## How the mean nearest-neighbour distance of ZnCdTeSe (P3m1) depends on biaxial strain in the (0001) plane: status of the search

This part concerns ZnCdTeSe (P3m1). Using PBEsol calculations in VASP, I search for the biaxial strain in the (0001) plane at which its mean nearest-neighbour distance is 2.577 Å, give or take 0.001 Å. My runs are restricted to -1, -0.5, 0, +0.5 and +1 %.

My first calculation was at 0 %. The result is 2.587 Å. The value so far was too high. Since stretching a crystal usually moves its atoms apart, I moved to -0.5 %, on the side this points to, and obtained 2.582 Å. A straight line through the last two runs reaches the target at about -1.00 %. The nearest available setting is -1 %, which gives 2.577 Å. That is close enough to the target of 2.577 Å, and the search ends here.